The aim was to identify, among 8 crystals of the CdI2 type, a crystal whose minimum direct gap equals 2.401 eV to within 0.040 eV. Calculations at the HSE06 level were run with VASP for one candidate at a time. The geometries used were obtained from a preceding relaxation with r2SCAN+D3(BJ). The mean atomic mass was available for every candidate in advance and is tabulated below.

| candidate | mean atomic mass (u) |
|---|---|
| SnSe2 | 92.2 |
| SnO2 | 50.2 |
| SnS2 | 60.9 |
| HfS2 | 80.9 |
| ZrSe2 | 83.1 |
| HfSe2 | 112.1 |
| ZrS2 | 51.8 |
| PtS2 | 86.4 |

The selection is guided by earlier results for crystals of the CdI2 type, in which a higher mean atomic mass mostly went with a smaller minimum direct gap. A first calculation for PtS2 gave 1.600 eV. The value falls short of the target. Accordingly, ZrS2, whose mean atomic mass is lower at 51.8 u, was calculated next and yielded 2.393 eV. This crystal is therefore the one that was sought, and the search is ended.